We want to find the strain along [001] under uniaxial stress at which Mg3AsP (Cmme) has a minimum direct gap of 1.331 eV, give or take 0.007 eV. The runs use HSE06 in VASP 6.6.1. We started from structures that had been relaxed with PBEsol. The set of settings that can be run is fixed to -2.4, -1.2, 0, +1.2 and +2.4 %.

At 0 %, the first calculation comes out at 1.283 eV. We are below the target, but one run does not give us a slope. At -1.2 %, the next run gives 1.316 eV.

That moved in the right direction, though not far enough. The next run is at -2.4 %, further on, and gives 1.349 eV. Neither -2.4 % nor -1.2 % gives a result within the tolerance, although the target 1.331 eV lies between them and no setting sits in between. We report -1.2 % as the closest, with 1.316 eV. Drawing a straight line between the two results suggests the target would be reached near -1.7 %.